Task: find which of 10 crystals that contain cobalt has a Fermi velocity of 3.630 ×10⁵ m/s, within 0.100 ×10⁵ m/s. Fermi velocity is calculated one candidate at a time with revPBE in Elk. Crystal structures were relaxed beforehand with PBEsol.

The candidates, with their known mean atomic mass:

```json
[
  {"candidate": "Mn2FeCo", "structure": "Immm", "mean atomic mass (u)": 56.2},
  {"candidate": "CoSi", "structure": "rock salt", "mean atomic mass (u)": 43.5},
  {"candidate": "CoSi", "structure": "CsCl type", "mean atomic mass (u)": 43.5},
  {"candidate": "CoSi", "structure": "P6_3/mmc", "mean atomic mass (u)": 43.5},
  {"candidate": "CoSi", "structure": "zinc blende", "mean atomic mass (u)": 43.5},
  {"candidate": "HfCoSb", "structure": "half-Heusler", "mean atomic mass (u)": 119.7},
  {"candidate": "CoAg", "structure": "R-3m", "mean atomic mass (u)": 83.4},
  {"candidate": "CoRh", "structure": "WC type", "mean atomic mass (u)": 80.9},
  {"candidate": "CoRh", "structure": "R-3m", "mean atomic mass (u)": 80.9},
  {"candidate": "ZrCoSb", "structure": "half-Heusler", "mean atomic mass (u)": 90.6}
]
```

Earlier results for crystals that contain cobalt mostly pair a higher mean atomic mass with a lower Fermi velocity. The next candidate is chosen on that basis. The search starts with CoSi (zinc blende): Fermi velocity is 5.839 ×10⁵ m/s. To bring the value down, CoAg (mean atomic mass 83.4 u, so higher) is tried: 3.562 ×10⁵ m/s. With this result inside the tolerance, this crystal is the answer. The search ends.